We sought which of 9 films with (010) faces that contain sulfur has an ionisation energy of 6.45 eV, within 0.07 eV, calculating the ionisation energy one candidate at a time with HSE06@PBE in GPAW. All calculations were carried out on structures that had been relaxed beforehand using PBEsol.

Table entries below give the band gap of each candidate as known from earlier calculations.

```
candidate	crystal structure	film	band gap (eV)
PbSO3(010)	P2_1/m	8.0 Å	3.721
Sn2TeS(010)	Cm	8.5 Å	1.092
Ge5Te3S2(010)	Cm	6.0 Å	0.897
MgCd3Se2S2(010)	Cm	6.3 Å	2.769
Zn3SeS2(010)	Imm2	11.6 Å	3.096
Cd3TeSeS(010)	Cm	6.5 Å	2.366
AlGaS3(010)	Cm	7.2 Å	2.462
ZnPbS2(010)	Cm	3.7 Å	3.511
CaZrS3(010)	Pnma	5.5 Å	2.915
```

Among films with (010) faces that contain sulfur, a larger band gap has mostly gone with a higher ionisation energy in earlier results, and the choice of candidates is guided by this. A first calculation for Cd3TeSeS(010) gives 6.08 eV. Being too low, this led us to a candidate with a larger band gap, namely CaZrS3(010) (2.915 eV), for which the calculation gives 6.71 eV. On a linear estimate, the target should be met at a band gap near 2.688 eV. MgCd3Se2S2(010), with a band gap of 2.769 eV, is the nearest of the remaining crystals and gives 6.43 eV. As this value agrees with 6.45 eV within the tolerance, this is the crystal sought, and the search ends here.